# Looking through films with (11-20) faces for the right surface energy

This search goes through 10 films with (11-20) faces looking for a surface energy of 0.407 J/m², within 0.050 J/m². We run SevenNet-l3i5 in SevenNet on one candidate at a time.

We already have the mean nearest-neighbour distance for all candidates from earlier work, as follows.

```
candidate,crystal structure,film,mean nearest-neighbour distance (Å)
Ca2BrN(11-20),R-3m,7.3 Å,2.46
HgCdTe2(11-20),P3m1,4.6 Å,2.77
Li4Mg2GaAu(11-20),R3m,9.2 Å,2.72
AlAgO2(11-20),R-3m,8.6 Å,1.92
BaHgO2(11-20),R-3m,8.4 Å,2.15
Al3CuIr(11-20),P3m1,6.3 Å,2.49
MgSnAs2(11-20),R3m,6.4 Å,2.58
LiGaTe2(11-20),R3m,15.4 Å,2.61
Al3CoCu(11-20),P3m1,8.1 Å,2.41
Cs2O(11-20),R-3m,10.7 Å,2.69
```

In earlier results for films with (11-20) faces, those with a larger mean nearest-neighbour distance have tended to show a lower surface energy, and we use that to choose the next candidate.

Our first calculation, for Al3CuIr(11-20), gives 1.380 J/m². Too high. Going to a larger mean nearest-neighbour distance, we tried HgCdTe2(11-20) (2.77 Å) and got 0.078 J/m². Going by a linear estimate from the last two results, the target lies at a mean nearest-neighbour distance of about 2.70 Å. The best match left is Cs2O(11-20) at 2.69 Å, giving 0.228 J/m². Drawing a straight line through the two latest results, the target should sit at a mean nearest-neighbour distance of roughly 2.59 Å. Among those left, MgSnAs2(11-20) is nearest at 2.58 Å. Its result is 0.428 J/m². This is the one we were looking for, found after four runs.